I wanted to find out which of 12 crystals that contain molybdenum had a minimum direct gap of 1.17 eV, within 0.02 eV. The candidates were calculated one at a time with LDA in Quantum ESPRESSO. For the geometry, structures that had previously been relaxed with PBE+D3(BJ) were used.

Before the search began, the mean atomic mass of each candidate was known. It is given below.

```
candidate          mean atomic mass (u)
MoS2 (R3m)                         53.4
WMoS4 (P-6m2)                      68.0
Mo2TeSeS2 (P3m1)                   77.1
WMoTe2Se2 (P-6m2)                 115.5
Mo4TeSeS6 (P3m1)                   65.2
WMo3TeSe7 (P3m1)                   96.0
W3MoSe8 (P-6m2)                   106.6
MoTeS (Cm)                         85.2
Mo2Se3S (P3m1)                     76.8
W3MoS8 (Imm2)                      75.3
WMoS4 (Pmmn)                       68.0
WMoO4 (Cm)                         57.3
```

The choice was guided by earlier results for crystals that contain molybdenum, in which a higher mean atomic mass was mostly found together with a smaller minimum direct gap.

First, WMoTe2Se2 (P-6m2) was calculated, giving a minimum direct gap of 0.54 eV.

This was too low, so a crystal with a lower mean atomic mass was chosen next: W3MoS8, whose mean atomic mass was 75.3 u. It gave 1.48 eV.

From a straight line through the last two results, the target corresponded to a mean atomic mass of about 88.6 u. Among the candidates left, MoTeS was nearest at 85.2 u. Its result was 0.96 eV.

A linear estimate based on the last two results gave a mean atomic mass of about 81.2 u. The closest remaining candidate, Mo2TeSeS2 at 77.1 u, gave 1.29 eV.

After four runs, the search ended without a match. Based on the results so far and the rule that guided the search, the wanted crystal should have had a mean atomic mass between 77.1 u and 85.2 u, but none of the untried candidates fell in that range. The closest result was that of Mo2TeSeS2, at 1.29 eV.